I am searching for the share of Mo replaced by Ta that brings the mean nearest-neighbour distance of Mo (bcc) to 2.795 Å, within 0.006 Å. Each run is a PET-MAD-S 1.6 calculation in UPET 0.3.1. My runs have to be done at one of 0, 25, 50, 75 and 100 %.

I started at 25 % and got 2.760 Å. The value is below the target. To find out which way to move, I ran 75 %, which gives 2.827 Å. The linear estimate from the last two runs is about 51 %. I used 50 %, the closest setting, and got 2.794 Å. This is within tolerance, so the search ends after three runs.